The question is which strain along [001] under uniaxial stress gives BaSrZr2O6 (P4/mmm) a volume per atom of 14.733 Å³, to within 0.010 Å³, and it is answered by rigid-ion Morse calculations in LAMMPS. Calculations are available only at 0, +0.8, +1.6 and +2.4 %, so the answer has to be chosen from among these settings.

We begin at 0 % and obtain 14.577 Å³.

The result up to now is too low. It is known that stretching a crystal usually gives it more volume, so the setting should be changed in that sense, and we therefore try +0.8 %, obtaining 14.656 Å³.

Drawing a straight line through the last two results, we expect the target near +1.58 %. We therefore run at +1.6 %, the closest available setting, and obtain 14.734 Å³.

This meets the target of 14.733 Å³: at +1.6 % the result is 14.734 Å³, after three runs in all.